For CaOsO3 (I4/mcm), the strain along [110] under uniaxial stress that gives a volume per atom of 12.09 Å³, within 0.01 Å³, is sought here with PBE in VASP. The accessible settings are limited to 0, +0.75, +1.5 and +2.25 %, and no intermediate values can be run.

The search starts at 0 %, which gives 12.05 Å³. At this stage the value is too low. Given that stretching a crystal usually gives it more volume, +0.75 % is the setting to try next, and it gives 12.09 Å³. This meets the target of 12.09 Å³ within the tolerance, and no further runs are needed after two runs.